We look for the pressure that brings the minimum direct gap of Al3As2P (Imm2) to 1.33 eV, allowing a tolerance of 0.01 eV. The calculations use PBEsol in VASP. Since calculations could be done at 0, 1.5, 3 and 6 GPa only, the question must be answered among these values.

A first calculation at 0 GPa yields 1.46 eV. Too high at the outermost setting: the remaining candidates all lie on one side. Moving to 3 GPa, we obtain 1.39 eV. A straight line through the last two runs reaches the target at about 5.6 GPa. The nearest available setting is 6 GPa, which gives 1.33 eV. That is close enough to 1.33 eV, and the search stops after three runs.